Selection of a crystal with a target electron affinity from films with (110) faces

This section describes a search among 12 films with (110) faces for an electron affinity of 4.618 eV, with a tolerance of 0.100 eV. Calculations are performed with LDA in Quantum ESPRESSO, one candidate at a time.

Below, each candidate is listed with its band gap from earlier calculations.

```
candidate       crystal structure                     film  band gap (eV)
InP(110)              zinc blende                    8.2 Å            1.2
B5P3N2(110)                     –    8 Å, N at the surface            0.4
GaSb(110)             zinc blende                   17.1 Å            0.3
KNa2TlH4(110)                   –  10 Å, Tl at the surface            1.4
CsKO(110)            half-Heusler                    4.7 Å            1.1
MgO(110)                        –   8 Å, Mg at the surface            2.9
In4Se3(110)                  Pnnm                    9.3 Å            0.2
Sc3AlInN5(110)               I4mm                    6.6 Å            1.1
RbKCl2(110)                P4/mmm                    9.4 Å            4.8
InSb(110)             zinc blende                   13.7 Å            0.5
Pb2SeS(110)                P4/mmm                    8.9 Å            0.6
YScAl2N4(110)                   –    8 Å, Y at the surface            0.2
```

For films with (110) faces, it is known from earlier results that a larger band gap is mostly accompanied by a smaller electron affinity. This trend is used to select the next candidate. The search starts with InP(110), which gives 4.191 eV. The last result falls short of the target. A candidate with a smaller band gap is therefore calculated: Pb2SeS(110) (0.6 eV), which yields 3.950 eV. The result for Pb2SeS(110) moved away from the target, contrary to the rule of thumb, which shows that the band gap is not the only factor. The search is continued. A smaller band gap is sought in the next candidate because the last result lies below the target. This leads to In4Se3(110), with 0.2 eV, which gives 4.686 eV. This is within the tolerance around the target of 4.618 eV, so this crystal is the one sought. The search is ended after three runs.